Pressure as a control on the elastic constant C11 of AgBr (rock salt)

The task is to find the pressure at which AgBr (rock salt) has an elastic constant C11 of 127.1 GPa, to within 3.0 GPa. The calculations use PET-OMAD-S in UPET. The calculations can be set up for the following settings and no others: 2, 4, 6 and 8 GPa.

At 8 GPa, the first calculation yields 145.8 GPa.

The first result, taken at an end of the range, was too high. This leaves only one direction open. Running with 4 GPa gives 115.3 GPa.

The last two runs define a line that meets the target near 5.5 GPa. Running at 6 GPa, the nearest setting, gives 128.0 GPa.

This falls within the tolerance. The search is complete after three runs.

All runs from this section are collected in the following table in the order they were carried out.

| pressure (GPa) | C11 (GPa) |
|---|---|
| 8 | 145.8 |
| 4 | 115.3 |
| 6 | 128.0 |